**Search over pressure for a target effective hole mass of LaYIn2O6 (P3m1)**

Calculations with PBEsol in Quantum ESPRESSO 7.5 were used to find the pressure giving LaYIn2O6 (P3m1) an effective hole mass of 3.713 mₑ, within 0.060 mₑ. No runs were possible between or beyond the listed settings, which were 0, 3, 6 and 9 GPa.

A first run at 0 GPa gave 4.922 mₑ.

After the first run at an extreme setting gave a value that was too high, the search was limited to settings on one side. The result for 3 GPa was 4.304 mₑ.

A straight line through the last two runs reached the target at about 5.9 GPa. The nearest setting available, 6 GPa, gave 3.921 mₑ.

The last two runs, joined by a straight line, met the target near 7.6 GPa. The next run used 9 GPa, as near as was available, and gave 3.677 mₑ.

This was within the tolerance, and the search ended after four runs.